Screening selenium-doped crystals that contain oxygen for a target change in volume per atom

Among 11 selenium-doped crystals that contain oxygen, we look for a change in volume per atom of 5.789 %, to within 0.300 %, running PET-OMat-S+D3(BJ) in UPET for one candidate after another. Each candidate's distance to the site's neighbours, known from earlier calculations, is shown in the table.

```
candidate  crystal structure                      defect  mean distance to neighbours (Å)
SiGe3N4O2                 P1  Se-doped, cell of 30 atoms                            2.351
Sr2CrClO4               Pbcm  Se-doped, cell of 32 atoms                            3.538
CaSiO3      cubic perovskite  Se-doped, cell of 40 atoms                            2.178
Li2O                    Pnma  Se-doped, cell of 48 atoms                            2.304
PbTiO3                  P4mm  Se-doped, cell of 30 atoms                            2.520
YIO                   P4/nmm  Se-doped, cell of 24 atoms                            3.674
CaH2CClO3               C2/m  Se-doped, cell of 32 atoms                            2.137
SnO2                P4_2/mnm  Se-doped, cell of 24 atoms                            2.481
LaBiTe2O              P4/nmm  Se-doped, cell of 30 atoms                            2.661
TaNO                  P2_1/c  Se-doped, cell of 24 atoms                            2.433
SiO2                P4_2/mnm  Se-doped, cell of 24 atoms                            1.966
```

For selenium-doped crystals that contain oxygen, a larger distance to the site's neighbours has mostly gone with a smaller change in volume per atom in earlier results. The choice is guided by that.

With Se-doped PbTiO3 as the starting point, the result is -0.426 %.

With the value too low, Se-doped SiO2 is tried next for its smaller distance to the site's neighbours of 1.966 Å. Result: 5.774 %.

The search ends here, after two runs: this crystal meets the target, 5.789 %.